Finding the biaxial strain in the (0001) plane that gives SiGe2 (P3m1) a chosen mean nearest-neighbour distance

For SiGe2 (P3m1) I look for the biaxial strain in the (0001) plane at which the mean nearest-neighbour distance comes to 2.443 Å, within 0.001 Å, using SevenNet-l3i5 calculations in SevenNet. Runs are possible at 0, +1.5, +3 and +4.5 %, and at no other settings.

My first calculation is at 0 %. It gives 2.429 Å. The value so far is too low. Since stretching a crystal usually moves its atoms apart, I move to +3 %, which gives 2.440 Å. A straight line through the last two runs reaches the target at about +3.8 %. The nearest setting available is +4.5 %, which gives 2.443 Å. This is near enough to 2.443 Å, and the search is finished.